### Finding the biaxial strain in the (0001) plane that gives TaMn2 (P6_3/mmc) the desired strain normal to the plane

The search described below seeks the biaxial strain in the (0001) plane at which TaMn2 (P6_3/mmc) has a strain normal to the plane of 1.15 %, within 0.20 %, with every run done with CHGNet 0.3.0 in the chgnet package. Runs are available at -1.6, -0.8, +0.8 and +1.6 % and at no other settings, which means the setting in question can only be one of these.

At +0.8 %, the first value obtained is −1.17 %. It is known that a crystal that is stretched in a plane usually gets thinner across it. With the current value too low, this pointed the search toward −1.6 %, and the run there gave 2.38 %. Drawing a straight line through the two most recent points puts the target at roughly −0.77 %, and the run at −0.8 %, the nearest available setting, yields 1.26 %. This lies within the tolerance, so the search ends here after three runs.

For reference, the runs discussed so far are listed below in chronological order.

```
strain (%),normal strain (%)
0.8,-1.17
-1.6,2.38
-0.8,1.26
```